Which of 15 crystals of space group Pm-3m that contain selenium has a linear thermal expansion coefficient at 300 K of 15.70 ×10⁻⁶/K, within 0.70 ×10⁻⁶/K? To answer this, PBEsol calculations in VASP were run for one candidate at a time. For reference, the candidates' formation energies from earlier calculations were as follows.

| candidate | formation energy (eV/atom) |
|---|---|
| La4SeS3 | -2.174 |
| Sr4TeSe3 | -1.955 |
| Y4SeS3 | -2.053 |
| SrPb3Se4 | -0.918 |
| La3YSe4 | -1.960 |
| Sn3PbSe4 | -0.460 |
| La4P3Se | -1.727 |
| La4Se3S | -2.068 |
| Sr4SeS3 | -2.149 |
| K8TeSe3 | -1.057 |
| K8Se3S | -1.080 |
| Ba4SeS3 | -2.119 |
| Y4Se3S | -1.912 |
| Ca3PbSe4 | -1.661 |
| Na8Se3S | -1.043 |

The search drew on earlier results for crystals of space group Pm-3m that contain selenium, in which a higher formation energy mostly coincided with a larger linear thermal expansion coefficient at 300 K.

The first calculation, for K8TeSe3, returned 27.93 ×10⁻⁶/K. Above target, so the search moved to a lower formation energy: Ba4SeS3 (-2.119 eV/atom) gave 13.41 ×10⁻⁶/K. Linear estimate of the formation energy at the target: about -1.952 eV/atom. Nearest remaining candidate: Sr4TeSe3 (-1.955 eV/atom). Result: 15.34 ×10⁻⁶/K. With this result inside the tolerance, the crystal was identified and no further candidates were examined. The search used three runs.